At what pressure does RbLiMgF4 (P4/mmm) have a density of 3.067 g/cm³, within 0.030 g/cm³? SevenNet-l3i5+D3(BJ) runs in SevenNet 0.13.0 are used to find out. The available settings are 0, 2, 4 and 8 GPa, and nothing in between can be run.

A first calculation at 0 GPa returns 3.017 g/cm³. Current value: too low. It is known that pressure raises the density. Accordingly, 4 GPa comes next and gives 3.278 g/cm³.

The target lies between the results at 0 GPa and 4 GPa. So 2 GPa, between them, comes next. It gives 3.156 g/cm³. No setting hits the target. 0 GPa and 2 GPa are neighbours, and 3.067 g/cm³ lies between their results, but neither result is within the tolerance. Closest is 0 GPa, with 3.017 g/cm³. A straight line between the two reaches 3.067 g/cm³ at about 0.7 GPa.

Listed here in chronological order are all the runs just described.

```
pressure (GPa)  density (g/cm³)
0                         3.017
4                         3.278
2                         3.156
```